For NaAsTe2 (P4/mbm), the pressure is sought at which the density of states near the Fermi level comes to 0.69 states/eV per atom (within 0.03 states/eV per atom). Calculations with PBEsol in VASP 6.6.1 were used for this. It should be kept in mind that calculations are possible at 0, 1.5, 3 and 4.5 GPa and at no other settings.

At 3 GPa, a value of 0.55 states/eV per atom is obtained.

The value is below the target. Since a single run does not show which way to go, a second one was made at 1.5 GPa, giving 0.60 states/eV per atom.

From a straight line through the two most recent results, the target should be met near -1.2 GPa. The run was made at 0 GPa, the nearest possible setting, giving 0.74 states/eV per atom.

Neither 0 GPa nor 1.5 GPa gives a result within tolerance, although the target of 0.69 states/eV per atom lies between them and no setting exists in between. The nearer of the two is 0 GPa, at 0.74 states/eV per atom. Interpolating linearly, the target would be reached at about 0.5 GPa.